The question is which biaxial strain in the (0001) plane brings the density of TaNbIn2Fe4 (R-3m) to 10.56 g/cm³, within 0.02 g/cm³. Calculations with PET-OMAD-S in UPET 0.3.1 answer it. The available settings are -1.2, 0, +1.2 and +2.4 %. No others can be run.

Run one is at 0 %. It gives 10.89 g/cm³. So far the result is too high. Since stretching a crystal usually lowers its density, the next setting is +1.2 %. It gave 10.73 g/cm³. A straight line through the last two runs reaches the target near +2.5 %. The nearest available setting is +2.4 %. It gives 10.56 g/cm³. The value falls inside the tolerance. The search took three runs in all.